**Formation energy of SrInSn (P6_3/mmc) as a function of share of In replaced by Al**

For SrInSn (P6_3/mmc), the share of In replaced by Al is varied until the formation energy reaches -0.573 eV/atom, within 0.005 eV/atom. Each value comes from r2SCAN in GPAW 26.7.0. Runs are only possible at the settings 0, 25, 50, 75 and 100 %.

At 0 %, the calculation gives -0.635 eV/atom. Since the first run already sat at the end of the range and fell short of the target, only settings on one side are left. Next is 50 %: -0.573 eV/atom. This matches the target of -0.573 eV/atom within tolerance. The search stops after two runs.